At what biaxial strain in the (0001) plane does the strain normal to the plane of Co11Pd3 (P3m1) reach -1.5 %, to within 0.2 %? We answer this with calculations using PBEsol in Quantum ESPRESSO 7.5. We can carry out runs at -2.4, -1.2, +1.2 and +2.4 % and at no other settings.

Our first calculation is made at -1.2 %. It gives 0.8 %. So far the value is too high. Physics gives a clear hint here: a crystal that is stretched in a plane usually gets thinner across it. Following that hint, we move to +1.2 % and obtain -0.8 %. A straight line through the last two runs reaches the target at about +2.2 %. The nearest setting available is +2.4 %, which gives -1.5 %. This meets the tolerance, and no further runs are needed.